**Controlling the mean nearest-neighbour distance of HfSi (NiAs type) with the pressure**

To find the pressure at which HfSi (NiAs type) has a mean nearest-neighbour distance of 2.715 Å (within 0.002 Å), I ran PBE calculations in Quantum ESPRESSO 7.5. Runs are restricted to the following settings: 0, 1.5, 3, 4.5 and 6 GPa.

At 0 GPa, the first calculation gives 2.726 Å. So far the value is too high. The next setting follows from the fact that pressure usually brings the atoms closer together, which points to 3 GPa. Its result is 2.703 Å. Linearly, the last two runs point to about 1.4 GPa. The nearest setting is 1.5 GPa, and the calculation there gives 2.714 Å. That result is within the tolerance of the target, which ends the search.